The question addressed was which of 11 crystals that contain germanium attains a minimum direct gap of 0.44 eV, within 0.03 eV. The minimum direct gap was calculated successively for single candidates, using LDA with GPAW with local orbitals. The calculations were based on structures relaxed in advance with rev-vdW-DF2. The following table lists the candidates together with their known mean atomic mass.

| candidate | mean atomic mass (u) |
|---|---|
| GeBi2Sb2Te7 (P-3m1) | 136 |
| GePbPBr (Pmn2_1) | 98 |
| Ge5Sn3Se5S3 (Pm) | 76 |
| Ge8Se7S (Pm) | 73 |
| Ge2Sn2TeS3 (Pm) | 76 |
| GeBi2Sb2S7 (P-3m1) | 80 |
| GeF2 (rutile) | 37 |
| GeSnTeSe (P2_1/m) | 99 |
| Ge4TeSe3 (Cmc2_1) | 82 |
| ScGe2BiS5 (P3m1) | 62 |
| Sc2Ge2O5 (P-3m1) | 35 |

For crystals that contain germanium, it was found earlier that the minimum direct gap is mostly smaller where the mean atomic mass is higher. This trend is used in selecting candidates. The calculations began with GeF2, whose minimum direct gap came out as 2.88 eV. A result above the target was obtained, so GeSnTeSe was selected, having a higher mean atomic mass of 99 u. The calculation gave 0.42 eV. This crystal meets the tolerance and is recorded as the result of the search, which required two runs.